At what pressure is the lattice parameter c of Al3AsP2 (P3m1) equal to 9.5187 Å, within 0.0070 Å? We answer with PBEsol runs in VASP 6.6.1. The search is restricted to 0, 1, 2 and 4 GPa, since no other settings can be run.

Run 1, at 0 GPa, gives 9.5969 Å.

Because pressure usually shortens the lattice parameters, a result that is too high calls for 1 GPa next. It gives 9.5588 Å.

The last two runs, joined by a straight line, meet the target at about 2.1 GPa. At 2 GPa, the nearest setting, the result is 9.5226 Å.

The result meets the target 9.5187 Å within the tolerance, so no further run is needed.